Screening crystals of space group Pm that contain oxygen for a target density

Among 12 crystals of space group Pm that contain oxygen, the workflow seeks one with a density within 0.10 g/cm³ of 4.97 g/cm³, calculating the density with PBE in VASP 6.6.1 for one candidate at a time. Candidates and their known mean atomic mass:

\begin{tabular}{lr}
\hline
candidate & mean atomic mass (u) \\
\hline
BaSr3Zr4O12 & 48 \\
ZrSi2GeO8 & 29 \\
Al3InO6 & 29 \\
LiAgH2O2 & 25 \\
In2Ag5AuO4 & 86 \\
NaAgH2O2 & 27 \\
MgCdCo2O4 & 40 \\
SiGeSn2O8 & 39 \\
Li2H2SO & 11 \\
Mg2Al2GaInO8 & 30 \\
SrCaHf2O4F4 & 52 \\
KAgH2O2 & 30 \\
\hline
\end{tabular}

For crystals of space group Pm that contain oxygen, the density is mostly higher where the mean atomic mass is higher, according to earlier results. The next candidate is chosen on this basis.

1. Starting with LiAgH2O2, the result is 3.62 g/cm³.
2. This is too low, so the next candidate has a higher mean atomic mass: MgCdCo2O4, with 40 u. It gives 5.03 g/cm³.

With this crystal the target 4.97 g/cm³ is met, and the search ends after two runs.